Target: a band gap of 1.221 eV, within 0.100 eV. Candidates: 11 crystals with the zinc-blende structure. Method: PBEsol+D3 in SIESTA, one candidate per run.

Values of volume per atom for each candidate, from earlier calculations, are listed below.

```
candidate  volume per atom (Å³)
AlP                        20.5
InAs                       28.0
InN                        15.7
SiC                        10.4
ZnS                        19.1
CdSe                       27.6
AlN                        10.4
CuI                        25.5
InSb                       34.5
MgO                        12.1
CdS                        24.3
```

The selection uses a trend from earlier results for crystals with the zinc-blende structure: where the volume per atom is larger, the band gap is mostly smaller. The first candidate is CdSe. Its band gap comes out as 0.698 eV. Too low. Moving to a smaller volume per atom, the next run is CdS (volume per atom 24.3 Å³), with a result of 1.261 eV. The result matches the target, which identifies this crystal as the one sought and ends the search.